# Finding a crystal with a target ionisation energy among films that contain phosphorus

We search among 9 films that contain phosphorus for a crystal with an ionisation energy of 4.447 eV, within 0.050 eV. We calculate the ionisation energy for one candidate at a time with PBE in the unnamed plane-wave code.

The following table collects the mean nearest-neighbour distance of each candidate as obtained in earlier calculations.

| candidate | crystal structure | film | mean nearest-neighbour distance (Å) |
|---|---|---|---|
| Ga5As2P3(11-20) | R3m | 5.9 Å | 2.39 |
| AuPS4(100) | I-4 | 13.1 Å | 2.12 |
| In2SbP(110) | – | 8 Å, Sb at the surface | 2.60 |
| GaBP2(11-20) | P3m1 | 5.3 Å | 2.04 |
| AlBPN(11-20) | P3m1 | 7.9 Å | 1.71 |
| Ga2In3As2P3(010) | Cm | 6.2 Å | 2.46 |
| ScPO4(100) | I-4 | 14.3 Å | 1.61 |
| Ga6Sb3AsP2(10-10) | P31m | 18.7 Å | 2.47 |
| Ga4SbAsP2(11-20) | R3m | 6.1 Å | 2.42 |

The choice of candidates follows a trend seen in earlier results for films that contain phosphorus. In these, a larger mean nearest-neighbour distance usually comes with a lower ionisation energy.

For Ga5As2P3(11-20), the first candidate, the calculation gives 5.246 eV. Since the result is too high, the next candidate has a larger mean nearest-neighbour distance. Ga6Sb3AsP2(10-10) (2.47 Å) gives 4.424 eV. This crystal is therefore the one we look for, and the search ends.